## Tuning the density of MoSn3S8 (R-3m) by biaxial strain in the (0001) plane

I sought the biaxial strain in the (0001) plane at which the density of MoSn3S8 (R-3m) comes to 4.211 g/cm³ with a tolerance of 0.010 g/cm³, running PET-MAD-S 1.6 calculations in UPET 0.3.1 at several settings. The available data are limited to the settings -1, 0, +1 and +2 %.

I started the search at 0 %, where the value comes out as 4.152 g/cm³. The search has so far produced a value that is too low. As stretching a crystal usually lowers its density, the setting to try next is -1 %. Its result is 4.218 g/cm³. This meets the target of 4.211 g/cm³ within the tolerance, which concludes the search.